Na2AgI3 (P-3m1): solving for the biaxial strain in the (0001) plane that yields a given volume per atom

The question here is at which biaxial strain in the (0001) plane the volume per atom of Na2AgI3 (P-3m1) reaches 30.590 Å³, within 0.050 Å³. We answer it with PBEsol calculations in GPAW 26.7.0. Calculations are possible at -0.8, 0, +0.8 and +1.6 %, and at no other settings.

Our first setting is +1.6 %, which gives 31.140 Å³.
Running +0.8 % next gives 30.917 Å³. This setting was chosen because the value was too high and stretching a crystal usually gives it more volume.
The last two results, joined by a straight line, point to about -0.37 %. Running at the nearest available setting, 0 %, gives 30.691 Å³.
The direction is right and the step was too short. Going on to -0.8 %, we get 30.462 Å³.
The closest result is 30.691 Å³, from 0 %, but it is still outside the tolerance. The target 30.590 Å³ lies between the results for the neighbouring settings -0.8 % and 0 %, and a linear estimate places it at about -0.35 %.